Using PBEsol in PySCF, we search for the biaxial strain in the (0001) plane at which the band gap of GaAlAs2 (P3m1) equals 0.597 eV to within 0.020 eV. The only settings at which we can run the calculation are -2, -1, 0, +1 and +2 %.

The search opens with a run at +1 %, which gives 0.501 eV. Since the result is too low and one point does not reveal the direction, we try 0 % next and obtain 0.605 eV. Since this is within the tolerance of the target, the search ends at this point. If we interpolate between the runs, the value of exactly 0.597 eV corresponds to about +0.08 %.